This search covers 15 films with (11-20) faces. The goal is an ionisation energy of 6.19 eV, within 0.10 eV. Each candidate is calculated in turn with HSE06@PBE in GPAW 26.7.0. The input structures had been relaxed with r2SCAN.

For reference, the table gives the band gap of all candidates. The numbers are from earlier calculations.

| candidate | crystal structure | film | band gap (eV) |
|---|---|---|---|
| MgHgTeSe(11-20) | R3m | 4.4 Å | 2.82 |
| ZnHgS2(11-20) | R3m | 4.0 Å | 2.87 |
| SiGe3(11-20) | R3m | 7.9 Å, H-capped | 1.79 |
| Li2S(11-20) | P6_3/mmc | 9.7 Å | 4.20 |
| LuYO3(11-20) | P3m1 | 3.6 Å | 4.27 |
| NaBiF4(11-20) | R-3m | 6.0 Å | 5.19 |
| NaSbO3(11-20) | R-3 | 5.3 Å | 4.03 |
| PbSbAsO6(11-20) | P312 | 10.4 Å | 4.04 |
| MgSe(11-20) | wurtzite | 10.5 Å | 3.75 |
| MgPbSe2(11-20) | R-3m | 8.1 Å | 2.38 |
| Mg2PCl(11-20) | P-6m2 | 13.4 Å | 2.33 |
| AlBPN(11-20) | P3m1 | 7.9 Å | 2.50 |
| Al2CO(11-20) | P-6m2 | 8.6 Å | 3.29 |
| GaInP2(11-20) | P3m1 | 6.0 Å | 1.77 |
| NaBiS2(11-20) | R-3m | 16.3 Å | 2.26 |

The choice of candidate relies on earlier results for films with (11-20) faces. In those results, the ionisation energy is mostly higher where the band gap is larger.

Candidate one is PbSbAsO6(11-20). Its calculated ionisation energy is 8.15 eV. This is too high. So a crystal with a smaller band gap is next: SiGe3(11-20), with 1.79 eV. It gives 4.80 eV. The linear estimate for the band gap is about 2.72 eV. Of the remaining crystals, MgHgTeSe(11-20) is closest, at 2.82 eV. The value is 6.13 eV. This matches the target of 6.19 eV within the tolerance. The search ends with this crystal.